Crystals that contain germanium: looking for a given band gap

Out of 10 crystals that contain germanium, we want one whose band gap comes to 3.4 eV, with a tolerance of 0.1 eV. The band gap is computed with WC in PySCF, one candidate after another. Structure relaxation was done beforehand, using PBEsol. For every candidate, the mean atomic mass is known beforehand and listed here.

\begin{tabular}{lr}
\hline
candidate & mean atomic mass (u) \\
\hline
TiPtGe (half-Heusler) & 105.2 \\
GeSn3TeSe3 (Cm) & 99.2 \\
HfTa2Si4Ge2 (C222) & 88.7 \\
GeSn3Te2Se2 (Cm) & 105.2 \\
GeO2 (P3\_121) & 34.9 \\
SiGe3 (P6\_3mc) & 61.5 \\
GeO2 (P4\_2/mnm) & 34.9 \\
Zn3SiGe2C3S3 (P31m) & 41.8 \\
Ge2Sb2Se5 (Cm) & 87.1 \\
Ge4BiSb3Se10 (Pm) & 91.9 \\
\hline
\end{tabular}

For crystals that contain germanium, earlier results suggest that the mean atomic mass and the band gap move in opposite directions: a higher mean atomic mass mostly means a smaller band gap. The choice of candidate follows this rule.

Our first candidate, SiGe3, gives a band gap of 0.2 eV. We are below the target. The next crystal, GeO2 (P3_121), has a lower mean atomic mass (34.9 u) and gives 3.3 eV. With this result, the crystal we were after has been found.